For Ba2ZrSnO6 (P4/mmm), a static permittivity of 27.69 is targeted, with a tolerance of 0.40. The pressure is varied, and each setting is calculated with PBE in VASP. Each calculation must use one of the settings 0, 3, 6 and 12 GPa. Settings outside this list are not available.

The search begins at 6 GPa, which gives 25.47. The result lies below the target. To find the direction, a second run follows at 0 GPa, giving 30.64. The last two runs suggest, by a linear estimate, a setting of about 3.4 GPa. The closest available one is 3 GPa. It gives 27.59. This value is within the tolerance. The search ends after three runs.

The complete set of runs is given below in the order of execution.

| pressure (GPa) | static relative permittivity |
|---|---|
| 6 | 25.47 |
| 0 | 30.64 |
| 3 | 27.59 |